# Locating, among films that contain silicon, a crystal of given ionisation energy

Among 13 films that contain silicon, I looked for one with an ionisation energy of 5.144 eV within 0.080 eV, calculating the ionisation energy with AM05 in SIESTA for one candidate at a time. The structures used here had been relaxed with PBEsol in advance. Earlier calculations provide the band gap for each of the candidates. These values are collected in the table below.

```
candidate       crystal structure              film  band gap (eV)
SiGeSn2(11-20)                R3m   8.5 Å, H-capped            0.8
Lu2Si2O7(110)                C2/m            15.9 Å            4.3
Si3N4(0001)                P6_3/m             4.4 Å            1.2
Si3Ge2C(11-20)               P3m1             3.6 Å            0.5
SnGeSiC(11-20)               P3m1             7.4 Å            0.3
SiO2(100)                  rutile            10.5 Å            4.5
SiGeAs2O(010)                  Cc            12.7 Å            0.9
MgSiN2(100)                Pna2_1            13.2 Å            2.3
SiC(110)              zinc blende  15.4 Å, H-capped            1.5
SiSn(010)                      Cm   4.2 Å, H-capped            1.9
TiPdSi2(010)               Pmc2_1             4.8 Å            0.2
ZnSiN2(100)                Pna2_1             7.9 Å            2.2
CdSiCS(11-20)                P3m1             8.3 Å            0.6
```

I chose candidates using a trend seen in earlier results for films that contain silicon: those with a larger band gap mostly also have a higher ionisation energy.

I started the search with TiPdSi2(010), whose ionisation energy came out as 4.553 eV. That is too low. Moving to a larger band gap, I calculated SiGeAs2O(010), whose band gap is 0.9 eV, and found 5.093 eV. With this result inside the tolerance, I identified this crystal as the one sought.